Calculations with PBEsol in GPAW are used to identify which of 11 crystals of space group P6_3/mmc has a density of states near the Fermi level of 0.6 states/eV per atom, to within 0.1 states/eV per atom. They are done one candidate at a time. Before the present calculations, all structures were relaxed with r2SCAN.

For all candidates, the mean atomic mass is known in advance:

| candidate | mean atomic mass (u) |
|---|---|
| ReB2 | 69.3 |
| LiHg3 | 152.2 |
| Mn3Ge | 59.4 |
| Ag | 107.9 |
| ReC2 | 70.1 |
| V2AsC | 47.2 |
| SrCuSb | 91.0 |
| Nb2AlC | 56.2 |
| Ti3Sn | 65.6 |
| Sc2BiP | 82.5 |
| Mg2PtSn | 90.6 |

In earlier results for crystals of space group P6_3/mmc, the mean atomic mass and the density of states near the Fermi level mostly move in opposite directions: a higher mean atomic mass goes with a lower density of states near the Fermi level. This is used to select the next candidate.

The first candidate is Nb2AlC, and its density of states near the Fermi level comes out as 0.4 states/eV per atom. This is too low, so a crystal with a lower mean atomic mass is chosen next: V2AsC, with a mean atomic mass of 47.2 u. It gives 0.6 states/eV per atom. This crystal is therefore the one that was sought, and the search ends here.